The pressure is sought at which LiInO2 (I4_1/amd) has a minimum optical phonon frequency of 144.5 cm⁻¹ (tolerance 0.9 cm⁻¹). Runs are done with PBEsol in Quantum ESPRESSO 7.5. No settings other than 0, 5, 10 and 20 GPa can be run.

The first run, at 0 GPa, gives 130.4 cm⁻¹. Setting 10 GPa was chosen next. The first run, at the end of the available range, had given a value below the target, which leaves only settings on one side. The run with 10 GPa gives 146.5 cm⁻¹.

The results at 0 GPa and 10 GPa bracket the target. A run at 5 GPa, between them, yields 144.0 cm⁻¹. The search ends here, since the result is close enough to the target. Total: three runs. An interpolation between the runs places exactly 144.5 cm⁻¹ at about 6.00 GPa.